Using the biaxial strain in the (001) plane to bring the volume per atom of GaAs (zinc blende) to a chosen value

What we set out to find was the biaxial strain in the (001) plane that brought the volume per atom of GaAs (zinc blende) to 21.771 Å³ within 0.060 Å³, using Tersoff calculations in LAMMPS. Only the settings -4.5, -3, -1.5 and 0 % are admissible for the calculations.

To begin with we ran at −4.5 %, and the result was 21.316 Å³. Since stretching a crystal usually gives it more volume, and our value was too low, we went to −3 % next. It came out at 21.737 Å³. This result was close enough to the target of 21.771 Å³, and the search ended after two runs.